**The volume per atom of Y6AlInN8 (C2/m) as a function of strain along [100] under uniaxial stress**

Using PBEsol in the unnamed code, we search for the strain along [100] under uniaxial stress that gives Y6AlInN8 (C2/m) a volume per atom of 13.460 Å³, within a tolerance of 0.009 Å³. Calculations can be done at -0.75, 0, +0.75 and +1.5 % and at no other settings.

A first run at −0.75 % comes out at 13.281 Å³.

So far the result is too low. We know that stretching a crystal usually gives it more volume. That points us to 0 %, and this run gives 13.337 Å³.

A linear estimate from the last two points puts the target near +1.65 %, so we run at +1.5 %, the closest setting, and get 13.454 Å³.

This lands close enough to 13.460 Å³, and we stop.